### Finding the pressure that gives Al10WMo (P312) a chosen mean nearest-neighbour distance

For Al10WMo (P312), we look for the pressure that gives a mean nearest-neighbour distance of 2.714 Å (within 0.004 Å). Calculations with r2SCAN in the unnamed code will tell us. The answer must come from the settings we can actually run. Those are 0, 4, 8 and 16 GPa, and only those.

We start at 0 GPa. The result is 2.737 Å. Physics tells us that pressure usually brings the atoms closer together. The value is too high, so we step to 4 GPa. The result is 2.713 Å. That is within the tolerance, so the search ends.